Target: a Fermi velocity of 1.580 ×10⁵ m/s, within 0.100 ×10⁵ m/s, among 11 crystals of space group P3m1. Method: r2SCAN in VASP 6.6.1, one candidate per run. Before these calculations, the crystal structures had been relaxed with LDA.

The table gives the known mean atomic mass of all candidates.

| candidate | mean atomic mass (u) |
|---|---|
| SrSiCO | 35.93 |
| EuSiCO | 52.01 |
| CdSiSb2 | 96.00 |
| MnFePt | 101.95 |
| ZrNbN2 | 53.04 |
| HfMoCO | 75.61 |
| HfMoAsC | 90.34 |
| HfMoPC | 79.36 |
| MnSiSb2 | 81.64 |
| CdSiBi2 | 139.61 |
| HfNbN2 | 74.85 |

Earlier results for crystals of space group P3m1 show that those with a higher mean atomic mass mostly have a higher Fermi velocity. This guides the choice of the next candidate.

HfNbN2 is calculated first, and its Fermi velocity is 2.731 ×10⁵ m/s.

The result lies above the target, which points to a lower mean atomic mass. The next candidate is EuSiCO, with 52.01 u, and it gives 1.762 ×10⁵ m/s.

The value is too high. We move to a lower mean atomic mass and take SrSiCO (35.93 u), which gives 1.529 ×10⁵ m/s.

This value satisfies the tolerance, and the search among the crystals stops with this one.